## Searching crystals of space group Cm for a target band gap

Among 13 crystals of space group Cm, the question is which has a band gap of 2.42 eV, within 0.09 eV. To answer it, candidates are calculated in turn with PBE in Quantum ESPRESSO.

The table below lists the mean nearest-neighbour distance of each candidate, taken from earlier calculations.

```
candidate      mean nearest-neighbour distance (Å)
TaNbP2                                       2.538
Ba2SrTi4PbO12                                2.039
Sn5Sb                                        3.079
NiCu2Ru                                      2.529
CsRbNa2H4O4                                  1.504
La4S5O                                       2.685
GaIn4Sb4P                                    2.688
Mg3ZnCdO5                                    2.011
Ti3Mo3C5                                     2.067
AlGa3P4                                      2.382
CdRh2Ge2Pb                                   2.680
Zn3TeSeS                                     2.435
Y2In3BN6                                     1.999
```

Within crystals of space group Cm, the band gap has mostly been smaller where the mean nearest-neighbour distance is larger, according to earlier results. This rule, limited to crystals of space group Cm, steers the choice of candidates.

We begin with Y2In3BN6. Its band gap comes out as 0.39 eV.

Since the result lies below the target, we turn to a crystal with a smaller mean nearest-neighbour distance. This is CsRbNa2H4O4, at 1.504 Å, and it gives 2.46 eV.

This is close enough to 2.42 eV, so this crystal is the answer to the search.